# Locating the biaxial strain in the (010) plane at which Si3GeO8 (C2/m) reaches a target volume per atom

We want to find the biaxial strain in the (010) plane at which Si3GeO8 (C2/m) has a volume per atom of 8.84 Å³, give or take 0.02 Å³. The runs use rigid-ion Morse in LAMMPS 22 Jul 2025. For this question the available settings are -1, 0, +1 and +2 %. Intermediate values cannot be run.

The search begins at 0 %, with a result of 8.61 Å³. The result so far is too low, and stretching a crystal usually gives it more volume. On that basis the search continues with +1 %, which returns 8.72 Å³. A straight line through the last two runs reaches the target at about +2.1 %. The nearest available setting is +2 %, which gives 8.83 Å³. This is within the tolerance, so the search ends here.